## Finding a target transverse speed of sound among crystals that contain oxygen

We look for a crystal with a transverse speed of sound of 2.027 km/s, allowing 0.100 km/s, among 9 crystals that contain oxygen. One candidate at a time is calculated with PBEsol in VASP. The following table gives the known mean atomic mass of every candidate.

| candidate | structure | mean atomic mass (u) |
|---|---|---|
| Lu2ScAlO6 | C2/m | 51.79 |
| MgO | rock salt | 20.15 |
| CaLaTiAlO6 | F-43m | 34.98 |
| AgO | P4_2/mmc | 61.93 |
| VIn2PO8 | Amm2 | 36.63 |
| Ga3AsP2O12 | C2 | 29.89 |
| Al2Ga2SiO8 | C2/m | 26.88 |
| Rb3VO8 | I-42m | 36.28 |
| ZrW2O8 | C2/m | 53.35 |

To choose among the candidates, we use what earlier results for crystals that contain oxygen show: a higher mean atomic mass mostly comes with a lower transverse speed of sound.

For Ga3AsP2O12, the first candidate, the calculated transverse speed of sound is 2.551 km/s. Because this is too high, we try CaLaTiAlO6, which has a higher mean atomic mass (34.98 u), and obtain 4.753 km/s. This is a step in the wrong direction. For CaLaTiAlO6 the mean atomic mass did not predict the result well, which shows that other factors matter too. The search goes on. Since the result lies above the target, we turn to a crystal with a higher mean atomic mass. This is ZrW2O8, at 53.35 u, and it gives 2.083 km/s. This crystal meets the target of 2.027 km/s, and the search stops after three runs.